The task is to pick out, from 12 films that contain indium, one that has a surface energy of 0.524 J/m² within 0.050 J/m². We calculate the surface energy for a single candidate at a time with PBE, run in CP2K 2026.2. The table below lists the mean nearest-neighbour distance of all candidates, taken from calculations done earlier.

| candidate | crystal structure | film | mean nearest-neighbour distance (Å) |
|---|---|---|---|
| InAs(110) | zinc blende | 4.4 Å | 2.63 |
| GaInSbP(11-20) | R3m | 4.3 Å | 2.49 |
| GaInSbAs(100) | Pmm2 | 10.9 Å | 2.62 |
| AlInTeC(11-20) | R3m | 7.2 Å | 2.20 |
| InCuSe2(110) | I-42d | 4.2 Å | 2.48 |
| InP(10-10) | wurtzite | 10.8 Å | 2.55 |
| In2O3(0001) | R-3c | 12.1 Å | 2.12 |
| GaInN2(010) | Pmc2_1 | 5.9 Å | 1.98 |
| InAgO2(10-10) | R-3m | 4.8 Å | 2.08 |
| Ti2InC(11-20) | P6_3/mmc | 6.2 Å | 2.27 |
| InTe(001) | rock salt | 9.4 Å | 3.12 |
| GaInAsP(11-20) | R3m | 8.3 Å | 2.47 |

Earlier results for films that contain indium show that those with a larger mean nearest-neighbour distance mostly have a lower surface energy, and we can use this to guide our choice. Our first choice is GaInSbAs(100). Its surface energy turns out to be 0.340 J/m². The result is too low. Following our rule, we turn to InP(10-10), which has a smaller mean nearest-neighbour distance of 2.55 Å, and obtain 0.516 J/m². With this result we have found the crystal we were after, and no further calculations are needed. In total, the search for 0.524 J/m² took two runs.